Using PBE in the unnamed plane-wave code, we searched for the biaxial strain in the (11-20) plane giving a mean nearest-neighbour distance of 1.965 Å for HfSiC2 (P3m1), to within 0.001 Å. Only the settings -1.5, -1, -0.5 and 0 % were accessible to the calculations.

Starting at 0 %, we obtained 1.984 Å. -0.5 % came next and gave 1.978 Å. It was chosen because the value had been too high and stretching a crystal usually moves its atoms apart. From a straight line through the last two points, the target lay at about -1.58 %. The run at -1.5 %, the nearest setting, gave 1.965 Å. That result lay close enough to the target of 1.965 Å, so no further runs were made.